The transverse strain of Si3Ge3N8 (Pm) as a function of the strain along [001] under uniaxial stress

For Si3Ge3N8 (Pm), the aim is a transverse strain of -0.289 %, within 0.030 %, and the quantity to be varied is the strain along [001] under uniaxial stress. The calculations were carried out at the PBEsol level in GPAW. Calculations are, however, available only at -1, -0.5, +0.5 and +1 %, so the answer must be drawn from these settings alone.

A first calculation at -1 % produces 0.292 %.

-0.5 % is the setting taken next. The reasoning is straightforward: the value is at present too high, and a crystal that is stretched in one direction usually shrinks across it. At -0.5 % the calculation gives 0.146 %.

Drawing a straight line through the two most recent results, one expects the target at roughly +0.99 %. At +1 %, the nearest available setting, the value is -0.289 %.

The target of -0.289 % is thereby met to within the tolerance, and the search stops here.